# Search over strain along [100] under uniaxial stress for a set uniaxial stress in Ba2RuSnO6 (P4/mmm)

For Ba2RuSnO6 (P4/mmm), the question is which strain along [100] under uniaxial stress gives a uniaxial stress of 1.92 GPa, to within 0.40 GPa. It is answered with PBE calculations in VASP. Runs can be performed only at -2, -1, +1 and +2 %.

The first run, at +2 %, gives 4.12 GPa.

So far the value is too high. It is known that more stretching needs more tensile stress. Accordingly, −1 % is tried next and gives −2.21 GPa.

The straight line through the two most recent runs meets the target at about +1.0 %. At +1 %, the nearest setting, the result is 2.10 GPa.

That meets the target of 1.92 GPa within the tolerance, and the search stops after three runs.